Target: a mean nearest-neighbour distance of 2.4759 Å for Mg8SeS7 (P3m1), within 0.0007 Å. The strain along [0001] under uniaxial stress is varied. Runs use PET-OMat-S in UPET 0.3.1. Runs are available only at -1, -0.5, 0, +0.5 and +1 %.

The first run is at 0 %. It gives 2.4726 Å. The value so far is too low. Since stretching a crystal usually moves its atoms apart, the next setting is +0.5 %. It gives 2.4760 Å. That is close enough to 2.4759 Å. Search done after two runs. An interpolation between the runs puts exactly 2.4759 Å at about +0.485 %.